This search determines the biaxial strain in the (0001) plane that gives HfAl2 (P6_3/mmc) a density of 7.48 g/cm³ within 0.02 g/cm³. Each run is a PBEsol calculation in GPAW. No runs can be made at settings other than 0, +1, +2 and +3 %.

At +3 %, the first calculation gives 7.26 g/cm³. The last result is too low. Given that stretching a crystal usually lowers its density, the search moves to +1 %. This setting yields 7.47 g/cm³. This run is within the tolerance. No further settings are tried.